**ScAl3O6 (Cm) and the biaxial strain in the (100) plane needed for a target minimum direct gap**

To find where the minimum direct gap of ScAl3O6 (Cm) comes to 4.309 eV, within 0.005 eV, we vary the biaxial strain in the (100) plane and calculate each setting with PBE in CP2K 2026.2. Each candidate setting must come from this list: -0.5, 0, +0.5 and +1 %.

At 0 %, the calculation returns 4.274 eV. The value falls short, but a single point gives no direction. A second run at -0.5 % yields 4.240 eV. A linear estimate places the target around +0.51 %. We take the nearest setting, +0.5 %, and obtain 4.309 eV. This one is within the tolerance, and the search finishes.